Solution: choosing the biaxial strain in the (0001) plane that gives HfSe2 (R-3m) its wanted in-plane stress

Problem: at which biaxial strain in the (0001) plane does the in-plane stress of HfSe2 (R-3m) reach -2.057 GPa, within 0.400 GPa? Calculations with r2SCAN+D3(BJ) in VASP 6.6.1 answer this. At settings other than -3, -1.5, +1.5 and +3 %, no runs are possible.

The first run, at +1.5 %, gives 2.064 GPa. Known from physics: more stretching needs more tensile stress. With the current value too high, the search moves to -1.5 % and obtains -2.317 GPa.

Here the result meets the target of -2.057 GPa within the tolerance, and the search is finished. An interpolation between the runs puts exactly -2.057 GPa at about -1.32 %.